Setting the volume per atom of CsAu (CsCl type) by adjusting the share of Cs replaced by K

For CsAu (CsCl type), I determine with AM05 calculations in SIESTA the share of Cs replaced by K at which the volume per atom comes to 34.0 Å³ within 0.4 Å³. For this question I was limited to 0, 25, 50, 75 and 100 %.

I start at 75 % and obtain 31.6 Å³. Since the result is too low and one run does not indicate the direction, I add a run at 50 %, which gives 33.8 Å³. The result agrees with 34.0 Å³ within the tolerance, which concluded the search. In total I made two runs.